We sought the strain along [111] under uniaxial stress at which the uniaxial stress of SiC (zinc blende) reaches 7.250 GPa, within 2.000 GPa, using PBE calculations in VASP 6.6.1. Within this study, runs can be made at -3, -1.5, +1.5 and +3 % and at no other setting.

Our initial setting of +3 % gives 14.717 GPa. At this stage the result was too high. It is known that more stretching needs more tensile stress, so −1.5 % was chosen next, giving −8.078 GPa. At +1.5 %, the setting closest to the linear estimate of +1.5 %, the result is 7.619 GPa. The result agrees with the target of 7.250 GPa within the tolerance, so the search stopped here.